We want the strain along [111] under uniaxial stress at which Si3SnC4 (P-43m) has a band gap of 1.586 eV, give or take 0.009 eV, and find it with PBEsol in VASP. We can run calculations at -3.6, -2.4, -1.2 and 0 % and at no other settings.

We start at 0 %, which gives 1.688 eV. The first run used the setting at one end of the range, and its value came out too high. That leaves only the settings on one side, so -2.4 % is tried next. It gives 1.586 eV. This meets the target of 1.586 eV within the tolerance, so no further runs are needed.